The aim is to find which of 15 films with (001) faces has a net spin moment per atom of 0.32 μB, to within 0.05 μB. The net spin moment per atom is calculated for one candidate at a time with PBEsol in SIESTA. The candidates and their density of states near the Fermi level, as obtained in earlier calculations, are tabulated below.

| candidate | crystal structure | film | DOS within 0.2 eV of the Fermi level (states/eV per atom) |
|---|---|---|---|
| Co2Pd(001) | – | 12 Å, Co at the surface | 1.162 |
| FeB(001) | Pnma | 4.0 Å | 0.386 |
| Cr3SbP2(001) | – | 9 Å, Sb at the surface | 0.740 |
| ZrTiCu(001) | – | 11 Å, Ti at the surface | 1.010 |
| Na2CdFeAs2(001) | P-4m2 | 14.4 Å | 0.701 |
| Fe2MoB4(001) | Immm | 12.5 Å | 0.494 |
| Co4Ni2Pd3(001) | – | 12 Å, Ni at the surface | 1.417 |
| TiCr2S4(001) | C2/m | 15.8 Å | 0.629 |
| Co4Ni(001) | Immm | 6.1 Å | 1.110 |
| CoCu2(001) | I4/mmm | 16.5 Å | 0.853 |
| Mn2Co4Pd3(001) | – | 12 Å, Mn at the surface | 0.904 |
| Mn2AlGaGe2(001) | – | 12 Å, Ga at the surface | 0.530 |
| MoO2(001) | P4_2/mnm | 4.7 Å | 0.319 |
| NbVSe4(001) | P2_1/c | 11.5 Å | 0.577 |
| Sr2CrO4(001) | I4/mmm | 19.1 Å | 0.388 |

Previous results show a tendency, within films with (001) faces, for a higher density of states near the Fermi level to go with a larger net spin moment per atom. This informs the order in which candidates are examined.

First to be calculated is CoCu2(001), with a net spin moment per atom of 0.55 μB. This is too high, so a crystal with a lower density of states near the Fermi level comes next: Na2CdFeAs2(001), whose density of states near the Fermi level is 0.701 states/eV per atom. It gives 0.60 μB. Na2CdFeAs2(001) does not follow the expected trend: its result is further from the target. The density of states near the Fermi level alone is therefore not a reliable guide, and the search carries on. With the value above the target, a candidate with a lower density of states near the Fermi level is needed, and Fe2MoB4(001) (0.494 states/eV per atom) gives 0.33 μB. This crystal is therefore the one being looked for.